Crystals that contain tantalum: matching a target density of states near the Fermi level

The task is to find which of 16 crystals that contain tantalum has a density of states near the Fermi level of 0.226 states/eV per atom, within 0.020 states/eV per atom. The density of states near the Fermi level is calculated for one candidate at a time, with WC in Quantum ESPRESSO 7.5.

The mean atomic mass of every candidate is already known. It is listed below.

```
candidate          structure  mean atomic mass (u)
Ti2TaSi6                C222                  49.5
TaVN                  P4/nmm                  82.0
TaNbC2                P4/mmm                  74.5
Hf3TaC4                Pm-3m                  95.6
Li2TaZnO4              P-6m2                  40.5
TaPd3             Cu3Au type                 125.1
BaTaO3      cubic perovskite                  73.3
HfTaRu4Si4            P4/mmm                  87.6
TaSi2                 P6_222                  79.0
Ta3SiGe4               P-43m                 107.7
HfTaC2                P4/mmm                  95.9
TaWC2                  P-6m2                  97.2
TaNbMo2C2               P3m1                  81.6
TaRh3             Cu3Au type                 122.4
ZrTaC2                P4/mmm                  74.0
TaAlRu2              Heusler                 102.5
```

Earlier results for crystals that contain tantalum show a trend. Those with a higher mean atomic mass mostly have a higher density of states near the Fermi level. This guides the choice. The rule applies only to crystals that contain tantalum.

A first calculation for TaNbC2 gives 0.335 states/eV per atom. That is too high. The next candidate has a lower mean atomic mass. It is BaTaO3, with a mean atomic mass of 73.3 u. It gives 0.227 states/eV per atom. This crystal is the one sought. The search ends.